Objective: find the pressure at which the basal-plane lattice thermal conductivity at 300 K of BN (wurtzite) reaches 753.22 W/(m K), within 6.00 W/(m K). Method: PBEsol calculations in Quantum ESPRESSO. Calculations can be carried out for 0, 3, 6 and 9 GPa only, and at no other setting.

Run 1 at 0 GPa: 715.71 W/(m K). The extreme setting used first gave a value below the target, so the search continues on one side only, with 6 GPa. The result is 790.11 W/(m K). By a linear estimate, the target lies at about 3.0 GPa. Running at the nearest available setting, 3 GPa, gives 752.27 W/(m K). This satisfies the tolerance, so no further runs are needed. Total: three runs.